## A search among crystals that contain beryllium for a target band gap

This section searches 8 crystals that contain beryllium for one whose band gap equals 1.0 eV, allowing a deviation of 0.1 eV. Each candidate is calculated separately in Elk with RPBE. The crystal structures used in these calculations had previously been relaxed with PBEsol. The table below gives the mean atomic mass of the candidates, known before the search begins.

<table>
<tr><th>candidate</th><th>structure</th><th>mean atomic mass (u)</th></tr>
<tr><td>Be2Fe2CoNiSi2</td><td>P-4m2</td><td>37.9</td></tr>
<tr><td>ZnBeS2</td><td>P-4m2</td><td>34.6</td></tr>
<tr><td>BeFeNiSi</td><td>F-43m</td><td>37.9</td></tr>
<tr><td>BeO</td><td>wurtzite</td><td>12.5</td></tr>
<tr><td>K2Be2SbAs</td><td>P-6m2</td><td>48.8</td></tr>
<tr><td>K2Be2BiAs</td><td>P-6m2</td><td>63.4</td></tr>
<tr><td>K2Be2AsP</td><td>P-6m2</td><td>33.7</td></tr>
<tr><td>BeFeCoSi</td><td>F-43m</td><td>38.0</td></tr>
</table>

The choice of candidates draws on earlier results for crystals that contain beryllium, which indicate that a higher mean atomic mass mostly goes together with a smaller band gap. For BeFeCoSi, the first crystal considered, the band gap comes out as 0.0 eV. The result is below the target, which points to a crystal with a lower mean atomic mass. For K2Be2AsP, with a mean atomic mass of 33.7 u, the value obtained is 1.0 eV. With this result, the crystal sought has been found, the target of 1.0 eV having been met after two runs.